Locating the biaxial strain in the (0001) plane that yields a desired volume per atom for NaBiS2 (R-3m)

The aim is a volume per atom of 24.62 Å³ (tolerance 0.05 Å³) for NaBiS2 (R-3m), to be reached by varying the biaxial strain in the (0001) plane. Calculations use PBE in GPAW 26.7.0. Calculations are available only at -1.6, -0.8, 0, +0.8 and +1.6 %.

The first run, at -1.6 %, gives 23.94 Å³.
The value obtained so far is too low. It is known that stretching a crystal usually gives it more volume, so the search moves to 0 % and obtains 24.41 Å³.
A linear estimate from the last two points places the target near +0.71 %. We run the closest setting, +0.8 %, and obtain 24.65 Å³.
No further adjustment is required, as this result meets the tolerance.